### Searching films with (110) faces that contain oxygen for one with the wanted minimum direct gap

To find which of 12 films with (110) faces that contain oxygen has a minimum direct gap within 0.10 eV of 0.66 eV, I calculated the candidates in turn with PBEsol, using the unnamed code. From earlier calculations, the mean nearest-neighbour distance of each candidate is already known:

```
candidate       crystal structure                   film  mean nearest-neighbour distance (Å)
Bi2SeO6(110)                 Ccce                  5.3 Å                                 1.87
SiO2(110)                  rutile                 11.9 Å                                 1.73
Ba4P2O(110)                  Cmce                 16.2 Å                                 2.78
ThSiO4(110)              I4_1/amd                 12.6 Å                                 1.76
Mg2As2O7(110)                C2/m                 15.3 Å                                 1.75
ScTaO4(110)                  P2/c                  3.7 Å                                 1.94
NbBiO4(110)                Cmc2_1                  3.8 Å                                 1.95
Sn3Se3S2O(110)                  –  8 Å, O at the surface                                 2.41
MoSnO4(110)                I4_1md                  4.7 Å                                 1.85
MgO(110)                rock salt                 10.4 Å                                 2.05
MgZn4O5(110)               I4/mmm                  8.5 Å                                 2.11
ZnMoO4(110)                  P2/c                 10.8 Å                                 1.82
```

For films with (110) faces that contain oxygen, previous results suggest that a larger mean nearest-neighbour distance tends to mean a smaller minimum direct gap, and I picked candidates accordingly. For MgZn4O5(110), my first calculation, I got 1.40 eV. The result exceeded the target, and a candidate with a larger mean nearest-neighbour distance was chosen, Sn3Se3S2O(110) at 2.41 Å. This gave 0.63 eV. So this one fits, and I did not need to look further.